The question here is which biaxial strain in the (110) plane gives BaTiO3 (P4mm) a volume per atom of 13.524 Å³, within 0.020 Å³. It is answered by a series of PBE calculations in Quantum ESPRESSO. Calculations are available only at the settings -0.8, 0, +0.8 and +1.6 %.

Starting at 0 %, the calculation produces 13.367 Å³. It is established that stretching a crystal usually gives it more volume. Since the value so far is too low, the search moved to +0.8 %, where the calculation gave 13.523 Å³. Since this value is within the tolerance of the target value, no further runs are needed.